Searching among crystals that contain magnesium for a chosen minimum direct gap

To find a crystal among 13 crystals that contain magnesium whose minimum direct gap is 3.24 eV, within 0.10 eV, we run PBEsol calculations in SIESTA 5.4.2 for one candidate at a time. These calculations start from structures previously relaxed with PBE. We already know the mean atomic mass of every candidate, as the table below shows.

| candidate | mean atomic mass (u) |
|---|---|
| K2MgGeO4 (F-43m) | 29.89 |
| MgWO4 (P2/c) | 45.36 |
| MgZnO2 (Cm) | 30.42 |
| Mg2SeS (P3m1) | 39.91 |
| MgHfSi2O7 (C2) | 33.72 |
| Mg3ZnSi2O8 (R-3m) | 23.03 |
| Mg5ZnSe5S (Pm) | 51.15 |
| Mg5ZnO6 (P31m) | 23.57 |
| MgZrO3 (R3c) | 32.71 |
| BaSrMg4Bi4 (P-3m1) | 115.81 |
| MgAl4CdO8 (F-43m) | 26.62 |
| MgCdSn2O6 (R3) | 47.01 |
| MgZrAl2O6 (R32) | 26.55 |

Earlier results for crystals that contain magnesium show that those with a higher mean atomic mass mostly have a smaller minimum direct gap. This guides the choice of the next candidate. The search opens with MgHfSi2O7, whose minimum direct gap is 4.72 eV. The value lies above the target, so the next candidate should have a higher mean atomic mass. We choose Mg5ZnSe5S (51.15 u) and obtain 2.21 eV. A linear estimate from the last two results suggests a mean atomic mass near 44.00 u. The closest remaining candidate is MgWO4, at 45.36 u, which yields 3.22 eV. This is the crystal that was sought, so the search ends here.